The aim here is a change in volume per atom of −3.9 % for Al2GaAs2P (P3m1), accurate to 0.2 %, and the setting to vary is the pressure. All runs use PET-OMAD-S in UPET 0.3.1. It is worth stating the constraint explicitly: the only settings available for runs are 1.5, 3, 4.5 and 6 GPa.

The first calculation is done at 1.5 GPa. It gives −2.0 %.

With the first run at one end of the range and its value too high, there is only one direction left to search. 4.5 GPa comes next and yields −5.4 %.

The straight line through the two most recent results crosses the target close to 3.2 GPa. So we run at 3 GPa, the nearest setting, and get −3.8 %.

With this the target of −3.9 % is reached within the tolerance, and the search ends after three runs.